Goal for CF4 (C2/c): find the pressure that gives a volume per atom of 9.45 Å³, to within 0.10 Å³. Runs are done in the unnamed code at the rVV10 level. The available settings are 0, 2, 4, 6 and 8 GPa, and no others can be run.

Beginning with 0 GPa, the value comes out at 12.56 Å³. Pressure lowers the volume per atom. With the value too high, that points to 4 GPa as the next setting. Result: 10.26 Å³.

A straight line through the last two runs reaches the target at about 5.4 GPa. The nearest available setting is 6 GPa, which gives 9.77 Å³. Drawing a straight line through the two latest results points to roughly 7.3 GPa. At 8 GPa, the nearest setting, the value is 9.41 Å³. This meets the target of 9.45 Å³. Search ends.